### Finding the biaxial strain in the (0001) plane that gives TaNi6W (P-6m2) the density of states near the Fermi level we want

We want the biaxial strain in the (0001) plane at which the density of states near the Fermi level of TaNi6W (P-6m2) reaches 0.480 states/eV per atom, within 0.008 states/eV per atom, and we find it with r2SCAN calculations in VASP. The runs are limited to -2.4, -1.6, -0.8 and 0 %, and nothing in between.

The first run, at 0 %, gives 0.583 states/eV per atom. Starting at an end of the range, we get a value that is too high. That leaves one direction to search in. -1.6 % comes next and gives 0.475 states/eV per atom. We now hit 0.480 states/eV per atom within the tolerance, which finishes the search after two runs.